Which of 14 crystals that contain magnesium has a density of 4.03 g/cm³, within 0.20 g/cm³? We calculate the density with SevenNet-0 in SevenNet, one candidate after another.

The mean atomic mass of each candidate is already known and appears in the following table.

| candidate | mean atomic mass (u) |
|---|---|
| Mg4SiGeO8 (I-4) | 23.28 |
| MgGeAsP (I2_12_12_1) | 50.71 |
| MgZnSn2As4 (I-42m) | 78.35 |
| Mg3ZnSO3 (Amm2) | 27.29 |
| Mg2TaN3 (C2/m) | 45.26 |
| LiMg5O3F5 (R3m) | 19.39 |
| Mg6SeSO4 (P-3m1) | 26.74 |
| Mg2Sn (antifluorite) | 55.77 |
| MgNb2O6 (Cmmm) | 34.01 |
| Mg2Mn3AlSe8 (R-3m) | 62.30 |
| MgCd7O8 (P3m1) | 58.70 |
| MgZn2CdSe4 (Cm) | 72.92 |
| Mg2ZnCd3Se2S4 (P3m1) | 61.45 |
| Y2MgAlIr2 (Pmma) | 102.26 |

Earlier results establish a rule that holds for crystals that contain magnesium: the mean atomic mass and the density mostly rise together. This rule steers the search.

We begin with Mg6SeSO4, which gives 3.52 g/cm³.

Since the result is too low, the next candidate has a higher mean atomic mass. We choose MgNb2O6 (34.01 u) and obtain 4.73 g/cm³.

A straight line through the last two results crosses the target at a mean atomic mass near 29.80 u. We therefore calculate Mg3ZnSO3, whose mean atomic mass of 27.29 u is closest, and get 3.95 g/cm³.

The value lies within the tolerance, so this is the crystal in question and no further candidates need checking.